**Screening crystals that contain antimony for a target minimum direct gap**

Which of 11 crystals that contain antimony has a minimum direct gap of 0.305 eV, within 0.020 eV? Candidates are calculated one at a time with PBE+D3(BJ) in GPAW. The following formation energies come from earlier calculations on the candidates.

| candidate | structure | formation energy (eV/atom) |
|---|---|---|
| Ga2SbP | P-4m2 | -0.19 |
| AlInSbP | P3m1 | -0.17 |
| Bi3SbTe5Se | Pm | -0.21 |
| BiSb3Te2Se4 | Pm | -0.22 |
| Sc3SbTe3Se3 | Pm | -1.09 |
| Sb3AsTe4Se2 | Pm | -0.12 |
| Sb4Te4SeS | Pm | -0.17 |
| BiSbTeSe2 | P2/m | -0.25 |
| BiSbS3 | R3m | -0.41 |
| CuSbCl4 | C2/m | -0.71 |
| VSbBr8 | P2 | -0.86 |

For crystals that contain antimony, the minimum direct gap is mostly smaller where the formation energy is higher, according to earlier results. The next candidate is chosen on this basis. AlInSbP comes first and gives 0.150 eV. To raise the result, BiSbS3 is tried, with a lower formation energy of -0.41 eV/atom. It gives 0.365 eV. The last two results give a linear estimate of about -0.34 eV/atom for the formation energy, so BiSbTeSe2, at -0.25 eV/atom, is next. It gives 0.312 eV. This crystal is the one sought, and the search ends.